# Choice of biaxial strain in the (0001) plane for a target density in ZnCdTe2 (P3m1)

The biaxial strain in the (0001) plane at which the density of ZnCdTe2 (P3m1) equals 5.55 g/cm³, to within 0.01 g/cm³, is found by calculations in VASP 6.6.1 with PBE. Admissible settings: -1, -0.5, 0, +0.5 and +1 %. No intermediate values can be computed.

Starting at 0 % gives 5.48 g/cm³.

The last result is too low, and stretching a crystal usually lowers its density. Accordingly, −0.5 % is tried next. It yields 5.51 g/cm³.

A line through the last two points meets the target at about −1.17 %. The run at −1 %, the nearest setting, yields 5.55 g/cm³.

The tolerance is met, so no further run is needed.